### Which biaxial strain in the (001) plane gives the wanted minimum direct gap for SiO2 (rutile)

The task is to find the biaxial strain in the (001) plane at which the minimum direct gap of SiO2 (rutile) reaches 5.3 eV, within 0.1 eV. Calculations with PBE in VASP answer it. The search is limited to -3, -1.5, 0, +1.5 and +3 %. Runs cannot be made at any other setting.

At 0 %, the first calculation gives 5.0 eV.
The value is too low. With only one run, the right direction is unclear. The second run, at +3 %, gives 4.6 eV.
Wrong direction. The next run goes to the other side, at -1.5 %. It gives 5.3 eV.
This lies within the tolerance. The search took three runs.